Setting the lattice parameter b of SbSeI (Pnma) by way of the share of Se replaced by S

At which share of Se replaced by S does the lattice parameter b of SbSeI (Pnma) reach 4.1087 Å, within 0.0030 Å? Calculations with PBE+D3(BJ) in GPAW should answer this. Keep in mind that runs are restricted to 0, 25, 50, 75 and 100 %.

A first run at 50 % comes out at 4.0819 Å. That falls short of the target. A second run at 25 % should show the direction, and it gives 4.0950 Å. Closer, but not there yet. We continue to 0 % and get 4.1090 Å. Close enough to the target of 4.1087 Å. The search ends after three runs. By interpolation between the runs, the exact target of 4.1087 Å would lie at about 0.5 %.